This section searches for the strain along [100] under uniaxial stress that gives InAu6Sb (Pmm2) a volume per atom of 18.365 Å³, with a tolerance of 0.008 Å³. All runs use PBEsol, as implemented in the unnamed code. Calculations are available only at -3, -1.5, 0, +1.5 and +3 %.

The search begins at -3 %, with a result of 18.335 Å³. Given that stretching a crystal usually gives it more volume and that the present value is too low, the next run uses 0 %. Its result is 18.362 Å³. The target value 18.365 Å³ is reached within the tolerance, which ends the search.